Searching films with (100) faces for a wanted electron affinity

Out of 15 films with (100) faces, which one has an electron affinity of 3.773 eV (within 0.100 eV)? To find out, we calculated the electron affinity for the candidates one after the other, using PBEsol in Quantum ESPRESSO.

For each candidate, the band gap is known from previous calculations:

\begin{tabular}{lrrr}
\hline
candidate & crystal structure & film & band gap (eV) \\
\hline
ScNbO4(100) & Pmn2\_1 & 5.1 Å & 3.19 \\
KLaTiO4(100) & P4/nmm & 5.7 Å & 2.38 \\
SnSiO4(100) & Pmn2\_1 & 8.9 Å & 0.55 \\
CaLi2GeO4(100) & I-42m & 10.3 Å & 3.60 \\
In5SbAs2P2(100) & I-4m2 & 4.3 Å & 1.07 \\
BaZrS3(100) & Pnma & 10.6 Å & 0.94 \\
ScInO3(100) & C2/m & 17.2 Å & 2.11 \\
AlBN2(100) & Pmn2\_1 & 12.7 Å & 2.81 \\
Ti4SeO7(100) & – & 12 Å, Se at the surface & 1.16 \\
SiO2(100) & P4\_32\_12 & 7.5 Å & 5.69 \\
GaAl3N4(100) & Pmn2\_1 & 7.8 Å & 2.47 \\
Mg3Br4F2(100) & I4/mmm & 15.4 Å & 3.47 \\
Ga2AsP(100) & Pmn2\_1 & 3.9 Å & 1.64 \\
Ga3As2N(100) & Imm2 & 7.5 Å & 1.29 \\
ZrTiO4(100) & C2/m & 10.1 Å & 2.01 \\
\hline
\end{tabular}

To pick candidates, we used a trend from earlier results for films with (100) faces. There, a larger band gap mostly comes with a smaller electron affinity.

We started with ScNbO4(100), which gives 3.493 eV. The result is too low. AlBN2(100), with a band gap of 2.81 eV, is a candidate with a smaller band gap, and it gives 2.247 eV. The result for AlBN2(100) is further from the target than before, which the rule of thumb did not predict. The band gap is only part of the story, and the search goes on. Since the result is too low, the next candidate has a smaller band gap. We choose BaZrS3(100) (0.94 eV) and obtain 4.893 eV. Following a straight line through the last two points, the target should be at a band gap of roughly 1.73 eV. Ga2AsP(100) (1.64 eV) is the closest remaining candidate, and it gives 3.762 eV. This crystal fits the target of 3.773 eV, and the search ends after four runs.